Here is a search problem. For Mo2Te3Se (Pm), at which biaxial strain in the (001) plane does the volume per atom come to 24.54 Å³ within 0.03 Å³? The runs use rev-vdW-DF2 in VASP 6.6.1. Keep in mind that results can be obtained for -1, 0, +1 and +2 % only, so those are the settings we can check.

Our first try is at 0 %, and it comes out at 24.33 Å³.

The value so far is too low. Since stretching a crystal usually gives it more volume, the next setting should be +2 %. It gives 24.72 Å³.

A linear estimate from the last two runs puts the target at roughly +1.1 %. The nearest setting we can use is +1 %, which gives 24.53 Å³.

This meets the target of 24.54 Å³ within the tolerance, which took three runs in all.